## Which strain along [001] under uniaxial stress gives Al4GaAs5 (Imm2) the wanted volume per atom

This entry tracks a search over strain along [001] under uniaxial stress for Al4GaAs5 (Imm2). The target is a volume per atom of 22.38 Å³ within 0.01 Å³, and each run uses LDA in VASP. Of all possible settings, only -0.5, 0, +0.5 and +1 % can be used in a run.

First run at 0 %: 22.42 Å³.
Current result is too high, and stretching a crystal usually gives it more volume. That points to -0.5 %, which comes out at 22.38 Å³.
Close enough to 22.38 Å³. Done after two runs.